We need the thickness of a film with (11-20) faces that brings the minimum direct gap of In4SbAs3 (P3m1) to 1.698 eV, within 0.050 eV. Runs are made with PBE in the unnamed plane-wave code. The run grid is fixed at 4.4, 6.7, 8.9 and 11.1 Å. Points between these settings cannot be run.

Run 1 at 6.7 Å gives 0.917 eV.
The value is below target. To find the direction, we run at 4.4 Å. Result: 1.680 eV.
The target was 1.698 eV. This result is within the tolerance, so the search stops.